Finding the biaxial strain in the (001) plane that gives FeCoNiPt (Pmmm) a set mean nearest-neighbour distance

The task: find the biaxial strain in the (001) plane that gives FeCoNiPt (Pmmm) a mean nearest-neighbour distance of 2.5971 Å, within 0.0030 Å. We calculate with PET-OMat-S in UPET 0.3.1. Only a fixed set of settings is available: -1, -0.5, 0, +0.5 and +1 %.

The first run, at 0 %, gives 2.5710 Å. Physics points the way here: stretching a crystal usually moves its atoms apart. With the value too low, we pick +0.5 %. The result is 2.5838 Å. Fit a straight line to the last two points. It predicts the target at about +1.02 %. At +1 %, the nearest setting, we obtain 2.5967 Å. This is close enough. We end the search here.